The task is to find the biaxial strain in the (0001) plane at which the volume per atom of Zn2SeS (P3m1) reaches 20.4 Å³, within 0.1 Å³. This is determined by calculations with PBEsol in GPAW. Runs are limited to -1, 0, +1 and +2 %.

The first run, at 0 %, gives 20.7 Å³.

Given that the present value is too high and that stretching a crystal usually gives it more volume, the appropriate next setting is -1 %. It gives 20.4 Å³.

The result is within the tolerance, so no further runs are needed. Total: two runs.